Problem: at which biaxial strain in the (001) plane does the density of AlIn5N6 (P-4m2) reach 6.572 g/cm³, within 0.006 g/cm³? We answer this with calculations using LDA in SIESTA. The calculations are limited to the settings 0, +0.75, +1.5 and +2.25 %.

A first calculation at 0 % yields 6.585 g/cm³.

The value so far is too high. We know that stretching a crystal usually lowers its density. This tells us which side to search. The next setting is +0.75 %, and it gives 6.555 g/cm³.

No available setting meets the tolerance. The target 6.572 g/cm³ falls between the results for 0 % and +0.75 %, which are neighbours. We report 0 % as the closest, giving 6.585 g/cm³. Linear interpolation puts the target near +0.32 %.